**Determination of the share of Se replaced by Sb that yields a prescribed maximum gap near the Fermi level in MoSeS (R3m)**

Calculations with PBE+D3(BJ) in GPAW are used to find the share of Se replaced by Sb for which MoSeS (R3m) attains a maximum gap near the Fermi level of 0.55 eV, to within 0.02 eV. The settings considered here are restricted to 0, 8.33, 14.29 and 25 %.

At 0 %, a value of 0.67 eV is obtained. The first calculation used the setting at one end of the range and gave a value above the target. The search was accordingly restricted to the remaining side, where 8.33 % yielded 0.55 eV. The target is thus reached within the tolerance, and the search was completed after two runs.